Search over strain along [001] under uniaxial stress for a target minimum direct gap of BN (zinc blende)

Runs with PBEsol in GPAW were carried out on BN (zinc blende) to find the strain along [001] under uniaxial stress that gives a minimum direct gap of 8.707 eV, within 0.020 eV. Calculations can be carried out only at the following settings: 0, +1.2, +2.4 and +3.6 %.

A first run was made at 0 %, giving 8.813 eV. As the value from the first run, made at the edge of the available settings, was too high, only settings on one side are left to be considered. The run with +2.4 % gives 8.587 eV. The linear estimate based on the last two runs is about +1.1 %. Since +1.2 % is the nearest available setting, it was chosen, giving 8.698 eV. This agrees with the target of 8.707 eV within the tolerance. The search is therefore completed, after three runs.